To find the pressure that brings the volume per atom of MgZn2O3 (P6_3mc) to 11.02 Å³ within 0.04 Å³, runs with PBEsol in VASP are made at several settings. Runs could be performed at 0, 3, 6 and 12 GPa and at no other settings.

The search begins at 0 GPa, which gives 11.86 Å³. The value so far was too high. Since pressure lowers the volume per atom, the next run moved to 6 GPa, which gave 11.39 Å³. Drawing a straight line through the last two results puts the target near 10.7 GPa, so the next run is at 12 GPa, the closest setting available. It gives 11.00 Å³. Since this is within the tolerance of the target value, the search was complete after three runs.